A search over biaxial strain in the (11-20) plane for the wanted in-plane stress of Ni3Au3Sn2 (R-3m)

Which biaxial strain in the (11-20) plane brings the in-plane stress of Ni3Au3Sn2 (R-3m) to 1.0 GPa? We accept anything within 0.1 GPa. To find out, we run PET-OMat-S in UPET 0.3.1. The catch is that runs exist for -1.5, -0.75, +0.75 and +1.5 % and for nothing in between.

First try: +0.75 %. That gives 0.5 GPa.

The value came out too low. What we know is that more stretching needs more tensile stress. So +1.5 % is the sensible next step. It gives 1.0 GPa.

That is close enough to the target. The search took two runs.